The aim is to find the biaxial strain in the (0001) plane at which the volume per atom of YTe (WC type) reaches 29.9 Å³, within 0.1 Å³. This is determined with PBE calculations in CP2K 2026.2. Runs are available at 0, +0.75, +1.5 and +2.25 % and at no intermediate or further settings.

The first run, at 0 %, gives 29.6 Å³. The result so far is too low. Since stretching a crystal usually gives it more volume, the next run used +0.75 %, which gave 29.9 Å³. The result is within the tolerance, which ends the search. In total, two runs were needed.